## Selecting among crystals that contain tungsten by formation energy

Calculations with PBEsol in Quantum ESPRESSO 7.5 determine the formation energy of 14 crystals that contain tungsten, one at a time, until one comes to -2.414 eV/atom, within 0.080 eV/atom.

For each candidate, the mean atomic mass is known in advance:

| candidate | mean atomic mass (u) |
|---|---|
| W3Mo5 (C2/m) | 128.91 |
| Zr4W3N7 (C2/m) | 72.46 |
| TiTaW2 (Pmmm) | 149.12 |
| Ta6WB7 (C2/m) | 96.09 |
| W3Mo5N8 (P-3m1) | 71.46 |
| NbAl6W (Cmmm) | 54.83 |
| TiAl2W (Cmmm) | 71.42 |
| NbV2WS8 (Imm2) | 52.93 |
| CrReW2O12 (Imm2) | 49.87 |
| TiWO4 (Pmma) | 49.28 |
| ReW2O9 (P4/mmm) | 58.16 |
| TaW2C2 (P6_3/mmc) | 114.53 |
| HfW2CN2 (P-3m1) | 97.70 |
| W3MoO12 (P4/mmm) | 52.47 |

Earlier data on crystals that contain tungsten show that the formation energy is mostly higher where the mean atomic mass is higher. This holds for crystals that contain tungsten and directs the search.

1. The first candidate is W3Mo5N8, with a formation energy of -0.565 eV/atom.
2. With the value too high, the next candidate is TiWO4, with a lower mean atomic mass (49.28 u). It yields -2.468 eV/atom.

The crystal matches the target of -2.414 eV/atom. The search ends after two runs.